Which crystal, of 12 crystals that contain magnesium, reaches a band gap of 1.50 eV, within 0.08 eV? Candidates are calculated singly with LDA in GPAW 26.7.0. The structures used here are r2SCAN relaxations. The mean atomic mass of each candidate is already known:

\begin{tabular}{lrr}
\hline
candidate & structure & mean atomic mass (u) \\
\hline
MgZrN2 & R-3m & 35.9 \\
MgCd2Se3 & P3m1 & 81.0 \\
KMg2InS4 & I-42m & 41.3 \\
MgCu2GeTe4 & I-42m & 91.8 \\
MgAlInO4 & R3m & 32.9 \\
Mg2Zn2SeS3 & Cm & 44.3 \\
MgC2 & I4/mmm & 16.1 \\
MgGa2Se4 & I-42m & 68.5 \\
LiMg2Hg & Heusler & 64.0 \\
Mg3Zn2CdTe6 & Cm & 90.1 \\
MgBe2As2 & P-3m1 & 38.4 \\
Mg2InAgS4 & I-42m & 49.9 \\
\hline
\end{tabular}

Earlier results for crystals that contain magnesium show that those with a higher mean atomic mass mostly have a smaller band gap. This guides the choice of candidate.

MgGa2Se4 comes first. Its band gap is 1.04 eV. The result falls short of the target, so a crystal with a lower mean atomic mass follows. LiMg2Hg, with 64.0 u, gives 0.00 eV. The result for LiMg2Hg moved away from the target, against the rule of thumb. So the mean atomic mass is not all that counts. The search continues. Since the value is too low, MgC2 is tried next for its lower mean atomic mass of 16.1 u. It gives 1.50 eV. This is the crystal that was looked for, so the search ends.